We seek the biaxial strain in the (001) plane at which Al3Ag (C2/m) has a strain normal to the plane of −2.2 %, within 0.2 %. The calculations use SevenNet-l3i5 in SevenNet. The search is limited to the settings -1.6, -0.8, +0.8 and +1.6 %.

We start at +0.8 %. The result is −1.2 %.

The value so far is too high. We know that a crystal that is stretched in a plane usually gets thinner across it. The next setting is therefore +1.6 %. It gives −2.2 %.

This is within the tolerance. The search ends.